The task is to identify, from 8 crystals of space group Fmm2, a crystal whose maximum zone-centre phonon frequency without LO shift equals 369.3 cm⁻¹ within 7.0 cm⁻¹. I proceed candidate by candidate, calculating the maximum zone-centre phonon frequency without LO shift with r2SCAN in the unnamed plane-wave code.

I begin with the mean nearest-neighbour distance of the candidates, known from earlier calculations and given in the table below.

| candidate | mean nearest-neighbour distance (Å) |
|---|---|
| AlCu2Sn3 | 2.756 |
| MgCu2SiSe2S2 | 2.263 |
| K3PSe2S2 | 2.501 |
| CdCu2SiSe2S2 | 2.278 |
| Sn2Se3S | 2.568 |
| Na3PSe2S2 | 2.390 |
| Pb2Se3S | 2.587 |
| Li3PSe2S2 | 2.263 |

Earlier results for crystals of space group Fmm2 show that those with a larger mean nearest-neighbour distance mostly have a lower maximum zone-centre phonon frequency without LO shift. I use this to guide the choice of the next candidate. For Na3PSe2S2, the first candidate, I obtain 544.9 cm⁻¹. Too high. The next choice is therefore Pb2Se3S, with a larger mean nearest-neighbour distance of 2.587 Å. Its result is 369.6 cm⁻¹. With this, I have found the crystal sought. The search took two runs.